I looked for the biaxial strain in the (010) plane at which the mean nearest-neighbour distance of ZrO2 (P2_1/c) hits 2.1042 Å (tolerance 0.0005 Å), using rigid-ion Morse in LAMMPS 22 Jul 2025. Runs are only available at -2.25, -1.5, -0.75 and 0 %.

A first run at 0 % gives 2.1099 Å.

Since stretching a crystal usually moves its atoms apart and the value so far is too high, −1.5 % is the next setting to try. It gives 2.1040 Å. This is within the tolerance, and the search is done.